### Which of the crystals of three elements has the wanted effective electron mass?

Here the question is which of 11 crystals of three elements has an effective electron mass of 0.50 mₑ, within 0.06 mₑ. To answer it, I calculate the effective electron mass with TPSS in VASP 6.6.1, one crystal at a time. The crystal structures used here had already been relaxed with PBEsol.

Earlier calculations give the minimum direct gap of each candidate, listed in the table below.

\begin{tabular}{lrr}
\hline
candidate & structure & minimum direct gap (eV) \\
\hline
Al4As3P & Pmm2 & 1.47 \\
Si3SnO8 & P3 & 3.73 \\
Ga4As3P & Pmm2 & 0.95 \\
LuPO4 & P6\_222 & 5.60 \\
MgMoO4 & I4\_1/amd & 3.80 \\
YTaO4 & P2/c & 4.53 \\
Zn4Te3Se & R3m & 0.89 \\
AgBiO2 & C2/m & 1.94 \\
Al3InO6 & R3 & 3.89 \\
YAl3O6 & R3 & 5.20 \\
LaAs3O8 & Cm & 2.70 \\
\hline
\end{tabular}

For crystals of three elements, earlier results suggest that the effective electron mass is mostly larger where the minimum direct gap is larger. I let this guide the search.

I begin the search with YAl3O6 and obtain an effective electron mass of 0.42 mₑ. To bring the value up, I go to a crystal with a larger minimum direct gap: LuPO4 (5.60 eV). It gives 0.47 mₑ. This crystal meets the requirement, so no further candidates need to be checked.